### A screen of crystals that contain ruthenium by density

The question is which of 11 crystals that contain ruthenium has a density of 5.04 g/cm³, within 0.30 g/cm³. The density is calculated with PBE in Quantum ESPRESSO, one candidate at a time. The table gives the known mean atomic mass of every candidate.

```json
[
  {"candidate": "RhRu", "structure": "P4/mmm", "mean atomic mass (u)": 101.99},
  {"candidate": "RuSi", "structure": "P6_3/mmc", "mean atomic mass (u)": 64.58},
  {"candidate": "TiRu2W", "structure": "Pmma", "mean atomic mass (u)": 108.46},
  {"candidate": "NbAlRu2", "structure": "Heusler", "mean atomic mass (u)": 80.51},
  {"candidate": "NaRu2BiO6", "structure": "P4/mmm", "mean atomic mass (u)": 53.01},
  {"candidate": "Sr2TiRuO6", "structure": "I4/m", "mean atomic mass (u)": 42.02},
  {"candidate": "PdRu", "structure": "P4/mmm", "mean atomic mass (u)": 103.75},
  {"candidate": "TiNbRu2", "structure": "Pmma", "mean atomic mass (u)": 85.73},
  {"candidate": "RbRuMoAs2", "structure": "I-4m2", "mean atomic mass (u)": 86.47},
  {"candidate": "Co2Ni2RuSi10", "structure": "Imm2", "mean atomic mass (u)": 41.14},
  {"candidate": "Co3RuSi8", "structure": "Pm-3m", "mean atomic mass (u)": 41.88}
]
```

Within crystals that contain ruthenium, those with a higher mean atomic mass have mostly shown a higher density in earlier results, and the selection follows this rule.

For RbRuMoAs2, the first candidate, the result is 6.12 g/cm³. The value is too high, which points to a lower mean atomic mass. The next candidate, NbAlRu2 at 80.51 u, gives 9.05 g/cm³. The step to NbAlRu2 led away from the target, against the rule of thumb, so the mean atomic mass cannot be the whole story. The search carries on. With the result above the target, the search moves to a lower mean atomic mass and takes Sr2TiRuO6 (42.02 u), which gives 5.71 g/cm³. Since the result exceeds the target, the next choice is Co2Ni2RuSi10, whose mean atomic mass of 41.14 u is lower. It yields 5.08 g/cm³. This is the crystal that matches 5.04 g/cm³, found after four runs.